**A target elastic constant C33 among crystals of space group P-3m1 that contain tungsten**

We search 8 crystals of space group P-3m1 that contain tungsten for an elastic constant C33 of 264.09 GPa. The tolerance is 10.00 GPa. Candidates are calculated one at a time with PET-OMAD-S in UPET. Previous calculations already give one property for each candidate. That property is the formation energy. The table shows it.

| candidate | formation energy (eV/atom) |
|---|---|
| HfW2Mo3N6 | −0.671 |
| W3Mo5N8 | −0.548 |
| WMo5N6 | −0.586 |
| HfW2N3 | −0.598 |
| Ta4W5 | −0.094 |
| Ti4W5 | 0.011 |
| Nb4W5 | −0.038 |
| W5Mo4 | −0.005 |

The trend holds within crystals of space group P-3m1 that contain tungsten. Earlier results link a higher formation energy to a lower elastic constant C33 in most cases. So the formation energy guides the choice.

1. The first candidate is WMo5N6. Its elastic constant C33 comes out as 680.71 GPa.
2. Above the target, so we move to a higher formation energy. Ti4W5 (0.011 eV/atom) yields 263.27 GPa.

This is the crystal we were looking for. Its result matches the target, 264.09 GPa.